Search over 11 crystals of the CdI2 type. Target Fermi velocity: 5.190 ×10⁵ m/s within 0.400 ×10⁵ m/s. Each candidate is a separate PBEsol calculation in Quantum ESPRESSO. The mean nearest-neighbour distance of each candidate is known from earlier calculations. The table below lists them.

| candidate | mean nearest-neighbour distance (Å) |
|---|---|
| TaMo2 | 2.7330 |
| PtRu2 | 2.6075 |
| W2N | 2.1569 |
| Al2Ni | 2.4550 |
| NiPt2 | 2.5777 |
| FeCo2 | 2.4434 |
| Nb2Ge | 2.6117 |
| Al2Tl | 2.9270 |
| Al2In | 2.9005 |
| Al2Ga | 2.8481 |
| CaSi2 | 2.5856 |

For crystals of the CdI2 type, earlier results link mean nearest-neighbour distance and Fermi velocity. A larger mean nearest-neighbour distance mostly means a higher Fermi velocity. The next candidate is chosen on that basis.

W2N is calculated first. It gives 4.620 ×10⁵ m/s. Too low. So the next pick has a larger mean nearest-neighbour distance. FeCo2, with 2.4434 Å, gives 3.096 ×10⁵ m/s. Unexpected: FeCo2 ends up further from the target. The mean nearest-neighbour distance is not the whole story. The search continues. To bring the value up, I picked NiPt2, with a larger mean nearest-neighbour distance (2.5777 Å), and got 3.419 ×10⁵ m/s. The result is below the target. TaMo2 has a larger mean nearest-neighbour distance (2.7330 Å) and is tried next. It gives 7.345 ×10⁵ m/s. Drawing a straight line through the last two results gives a mean nearest-neighbour distance of about 2.6478 Å. Nb2Ge, at 2.6117 Å, is the nearest candidate left. Its result is 5.027 ×10⁵ m/s. This is the crystal that was looked for. The search ends here.